The candidates are 9 crystals of space group I-4 that contain sulfur, and the target is a minimum direct gap of 2.807 eV, within 0.100 eV. Calculations with LDA in Quantum ESPRESSO 7.5 treat them one at a time. All structures were first relaxed with PBEsol and then used for these calculations.

Known values of mean atomic mass for the candidates are as follows.

| candidate | mean atomic mass (u) |
|---|---|
| YGaCu2S4 | 52 |
| BeSO4 | 18 |
| ZnCu2SiS4 | 44 |
| AlGaCu2S4 | 44 |
| ZnAu2SiS4 | 77 |
| ZnAg2SiS4 | 55 |
| GaInCu2S4 | 55 |
| Li2ZnSiS4 | 29 |
| LiSiBS4 | 25 |

Among crystals of space group I-4 that contain sulfur, a higher mean atomic mass mostly goes with a smaller minimum direct gap, according to earlier results. The search uses this trend to pick the next candidate.

The search opens with ZnAg2SiS4, at 1.563 eV. The value is too low, which points to a lower mean atomic mass. The next candidate, ZnCu2SiS4 at 44 u, gives 1.545 eV. Against the rule of thumb, the value for ZnCu2SiS4 is further from the target than before. The mean atomic mass is therefore not all that counts, and further candidates follow. A value that is too low calls for a lower mean atomic mass, so LiSiBS4, whose mean atomic mass is 25 u, is calculated next, giving 2.848 eV. With this result the crystal sought is found, and no further candidates are examined.